At which biaxial strain in the (0001) plane does the in-plane stress of CoCuPd (P-3m1) reach −4.6 GPa, within 0.4 GPa? Calculations with EAM in LAMMPS 22 Jul 2025 are used to find it. The choice of setting is restricted to -1.5, -0.75, +0.75 and +1.5 %.

The search begins at −0.75 %, which gives −2.1 GPa.

Because more stretching needs more tensile stress, a value that is too high calls for a move toward −1.5 %. That run gives −4.5 GPa. That meets the target of −4.6 GPa. Search complete.